Identification of a crystal with a given electron affinity among films with (11-20) faces

The question considered here is which of 10 films with (11-20) faces has an electron affinity of 4.362 eV, within 0.040 eV. The electron affinity is calculated for one candidate at a time with optB88-vdW in CP2K 2026.2. All structures used here were first relaxed with PBE. Listed below is the band gap of each candidate, as found in earlier calculations.

```
candidate	crystal structure	film	band gap (eV)
Al3Ga2SbAs4(11-20)	R3m	8.2 Å	1.05
Ge4SnC(11-20)	P3m1	7.8 Å	0.17
SiGe3(11-20)	P3m1	8.0 Å, H-capped	1.45
AlGaIn2N4(11-20)	P3m1	8.4 Å	0.73
TiSiC2(11-20)	P6_3mc	6.4 Å	0.71
B2PN(11-20)	P3m1	5.8 Å	0.97
Al3As2P(11-20)	P3m1	8.0 Å	1.37
Cd2TeSe(11-20)	P3m1	9.1 Å	1.44
Ga2PN(11-20)	P3m1	3.6 Å	2.26
AlGa4As5(11-20)	R3m	4.1 Å	1.64
```

The selection is guided by a trend found earlier for films with (11-20) faces: those with a larger band gap tend to have a smaller electron affinity.

1. Cd2TeSe(11-20) is calculated first and gives 4.286 eV.
2. The value lies below the target. The search therefore turns to Al3As2P(11-20), whose band gap of 1.37 eV is smaller, and obtains 4.369 eV.

Since this result is within the tolerance, the crystal in question is the one looked for.